At which biaxial strain in the (100) plane does the mean nearest-neighbour distance of RuSn2 (I4/mcm) reach 2.8070 Å, give or take 0.0010 Å? Calculations with PET-OMat-S in UPET 0.3.1 can answer that. Results can be obtained for -1.6, -0.8, 0, +0.8 and +1.6 % and nothing in between.

The search opens at 0 %, with a result of 2.8176 Å.

With the current value too high, we can use a simple physical fact. Stretching a crystal usually moves its atoms apart. Following this, the search moves to -1.6 % and obtains 2.7973 Å.

The last two runs, joined by a straight line, reach the target at roughly -0.84 %. So the next run is at -0.8 %, the nearest setting available, giving 2.8073 Å.

This meets the target of 2.8070 Å within the tolerance, so no further runs are needed. In all, the search took three runs.